A target density of 5.222 g/cm³ for MoS2 (P6_3/mmc), within 0.006 g/cm³, is approached by varying the biaxial strain in the (0001) plane, with each run computed using PBE+D3(BJ) in GPAW. No settings other than -1.5, -1, -0.5 and 0 % were available for the calculations.

An initial run at 0 % yields 5.134 g/cm³. The current value was too low. Given that stretching a crystal usually lowers its density, a run at -0.5 % was carried out, and 5.177 g/cm³ was found.

A linear estimate from the last two runs places the target near -1.02 %, so the closest available setting, -1 %, is used next and yields 5.220 g/cm³. The tolerance is therefore satisfied, and the search was completed after three runs.